Calculations with SCAN in VASP are used to find the strain along [100] under uniaxial stress at which the density of TiPtSiGe (Pmn2_1) comes to 9.119 g/cm³, within 0.004 g/cm³. Calculations can be run only at the settings 0, +1, +2 and +3 %, so the answer has to be taken from among these values.

The result of the first run, at 0 %, is 9.166 g/cm³.

Here the value is too high, and stretching a crystal usually lowers its density. This points to +1 % as the next setting, which yields 9.121 g/cm³. This meets the target of 9.119 g/cm³ within the tolerance, and no further runs are needed.